Which of 9 crystals of space group Amm2 has a Debye temperature of 237.9 K, within 10.0 K? We calculate the Debye temperature with PET-OMat-S in UPET 0.3.1, one candidate at a time.

Each candidate comes with a known mean atomic mass, as listed below:

| candidate | mean atomic mass (u) |
|---|---|
| Cd4TeSe2S | 95.9 |
| Co5NiP3 | 49.6 |
| Hf2Ni8As3P | 77.3 |
| MnFeNi9Pt | 69.5 |
| Co9Pd | 63.7 |
| Ni3Pd2RuSi3 | 63.8 |
| Hf3Ti2NbN6 | 67.3 |
| Nb3CN2 | 53.1 |
| TiNbAl3NiRu4 | 68.5 |

Earlier results for crystals of space group Amm2 guide the search. In these crystals, the Debye temperature is mostly lower when the mean atomic mass is higher.

For Nb3CN2, the first candidate, the calculated Debye temperature is 648.7 K.

The result lies above the target. We therefore turn to Cd4TeSe2S, whose mean atomic mass of 95.9 u is higher, and obtain 177.0 K.

The result lies below the target. We therefore turn to MnFeNi9Pt, whose mean atomic mass of 69.5 u is lower, and obtain 434.4 K.

Too high, so we pick a crystal with a higher mean atomic mass, namely Hf2Ni8As3P at 77.3 u. It yields 366.7 K.

The results collected so far and the rule behind the search point to a mean atomic mass between 77.3 u and 95.9 u. The untried candidates do not reach into this window, so the search closes without a find. Of the crystals computed, Cd4TeSe2S comes closest, with 177.0 K.